# Mean nearest-neighbour distance of La2SO2 (P-3m1) as a function of biaxial strain in the (0001) plane

The biaxial strain in the (0001) plane at which La2SO2 (P-3m1) attains a mean nearest-neighbour distance of 2.497 Å, within 0.003 Å, is sought through calculations with optB86b-vdW in VASP 6.6.1. The runs are restricted to 0, +1.5, +3 and +4.5 %.

A first calculation at 0 % yields 2.540 Å. Since the result at the extreme setting was already too high, the search continues on the one remaining side with +3 %, which gives 2.498 Å. The target of 2.497 Å is thus met within the tolerance.